Matching the density of TbCo2Ni3 (Cmmm) to a target by changing the biaxial strain in the (100) plane

At which biaxial strain in the (100) plane does the density of TbCo2Ni3 (Cmmm) reach 9.68 g/cm³, within 0.02 g/cm³? We answer this with PBEsol calculations in VASP. Calculations can be done at -2, -1, 0 and +1 % only.

The search begins at +1 %, which gives 9.57 g/cm³. So far the value is too low. We know that stretching a crystal usually lowers its density. The search therefore moves to −1 % and obtains 9.79 g/cm³.

A linear estimate from the last two runs puts the target near 0.0 %. We run at 0 %, the closest setting, and get 9.68 g/cm³. This is within the tolerance, so the search ends.

The table below lists all runs in the order they were made.

```
strain (%)  density (g/cm³)
1                      9.57
−1                     9.79
0                      9.68
```